Which of 11 crystals of two elements has a band gap of 3.03 eV, to within 0.20 eV? To answer this, candidates are calculated one after another with LDA in GPAW with local orbitals. The geometries were taken from an earlier relaxation with r2SCAN+D3(BJ). Known values of the mean atomic mass are listed for each candidate in the table below.

| candidate | mean atomic mass (u) |
|---|---|
| InS (R3m) | 73 |
| ZrS2 (CdI2 type) | 52 |
| TiSe2 (P6_3mc) | 69 |
| SnF4 (C2/c) | 39 |
| BiS2 (P6_3/mmc) | 91 |
| TiTe2 (CdI2 type) | 101 |
| PtSe2 (CdI2 type) | 118 |
| H2O (P4_2nm) | 6 |
| H2S (P4_2nm) | 11 |
| SnF4 (I4/mmm) | 39 |
| SnS2 (Ibam) | 61 |

Among crystals of two elements, a higher mean atomic mass has in earlier results mostly gone with a smaller band gap, and the selection is guided accordingly.

1. The first calculation, for SnS2, gives 1.95 eV.
2. The value is below the target. A lower mean atomic mass is therefore sought, and SnF4 (C2/c) (39 u) is calculated next, giving 3.00 eV.

This crystal therefore meets the target of 3.03 eV, and the search concludes after two runs.